### Finding the biaxial strain in the (010) plane that gives Ge2TeSe (Cm) a wanted density

We want the density of Ge2TeSe (Cm) to be 5.62 g/cm³, within 0.02 g/cm³, and vary the biaxial strain in the (010) plane to get there. The calculations use r2SCAN in GPAW. Only the following settings can be run: -2, -1, 0, +1 and +2 %.

We start at 0 % and obtain 5.70 g/cm³. Current value: too high. Because stretching a crystal usually lowers its density, the search moves toward +1 %. Result: 5.61 g/cm³. Since this lies within the tolerance, the setting is accepted and the search ends. Exactly 5.62 g/cm³ would correspond to about +0.89 %, interpolated between the runs.